Calculations with PBEsol in VASP were used to establish the biaxial strain in the (0001) plane at which GeTe (R3m) attained a mean nearest-neighbour distance of 2.8111 Å, with a tolerance of 0.0030 Å. The grid of settings comprised -1.5, 0, +1.5 and +3 % only.

Starting at 0 %, we obtained 2.8328 Å. The value obtained so far was too high. Since stretching a crystal usually moves its atoms apart, the next run used -1.5 %, which gave 2.8115 Å. This was within the tolerance, and the search ended.